The aim is to find the pressure at which the mean nearest-neighbour distance of NbO2 (I4_1/a) reaches 1.9515 Å, within 0.0005 Å. Calculations with r2SCAN in the unnamed plane-wave code answer this. The set of possible settings was limited to 0, 1.5, 3 and 6 GPa.

A first calculation at 0 GPa returns 1.9538 Å.

The value obtained so far is too high. Since pressure usually brings the atoms closer together, the search moves to 3 GPa. This run gives 1.9494 Å.

The last two runs suggest, on a straight line, a setting of about 1.6 GPa. The closest available choice is 1.5 GPa, which gives 1.9518 Å.

The result falls within the tolerance. In total, the search took three runs.